Progress on finding the pressure that gives Mn3Co2Ni7 (Pmmm) the wanted density

For Mn3Co2Ni7 (Pmmm) we set out to find the pressure at which its density reaches 8.511 g/cm³, within 0.030 g/cm³, by calculation with MEAM in LAMMPS 22 Jul 2025. Only the settings 0, 4, 8 and 12 GPa were available for runs, and no values between them have been computed.

At 4 GPa, the first calculation returned 8.695 g/cm³.

Since pressure raises the density, and the value found so far was too high, the search shifted to 0 GPa, where the result was 8.512 g/cm³.

This lies within the tolerance, so the search ended here after two runs.